The question is which of 9 crystals that contain indium has a density of 3.797 g/cm³ within 0.200 g/cm³. To answer it, we calculate the density with PBE in VASP 6.6.1, taking the candidates one by one.

The mean atomic mass of each candidate is known beforehand and is listed below.

| candidate | structure | mean atomic mass (u) |
|---|---|---|
| CaInH3 | P6_3/mmc | 31.58 |
| In3As2 | R-3c | 98.86 |
| GaInTe3 | P6mm | 113.47 |
| InW | zinc blende | 149.33 |
| Ga3InP4 | Cmmm | 55.99 |
| NaInTe | P-6m2 | 88.47 |
| In3Se | P4/mmm | 105.86 |
| In5Sb2As3 | P2 | 104.24 |
| InHg | rock salt | 157.70 |

Since earlier results for crystals that contain indium mostly pair a higher mean atomic mass with a higher density, we can use the mean atomic mass to steer the search among these candidates. The search opens with NaInTe, whose calculated density is 4.751 g/cm³. This is too high, so a crystal with a lower mean atomic mass is chosen next: Ga3InP4, with a mean atomic mass of 55.99 u. It gives 5.102 g/cm³. Against the rule of thumb, the result for Ga3InP4 moved away from the target, so the mean atomic mass alone does not settle the matter. We proceed with the next step. Since the result is too high, CaInH3 comes next. Its mean atomic mass of 31.58 u is lower. The calculation gives 3.724 g/cm³. That falls within the tolerance, so the search ends here with this crystal after three runs.